At which strain along [001] under uniaxial stress does the density of Zr2HfTiO8 (I-42m) come to 6.823 g/cm³, within 0.007 g/cm³? We answer this with r2SCAN calculations in VASP. Runs are possible only at -1.5, -0.75, 0, +0.75 and +1.5 %.

The first run, at -1.5 %, gives 6.835 g/cm³.

The value so far is too high. Since stretching a crystal usually lowers its density, the next run used -0.75 %, which gave 6.801 g/cm³. Outcome: no suitable setting. The results for the neighbours -1.5 % and -0.75 % enclose 6.823 g/cm³, both outside the tolerance. -1.5 % is closest, giving 6.835 g/cm³. The line through both results meets the target at roughly -1.24 %.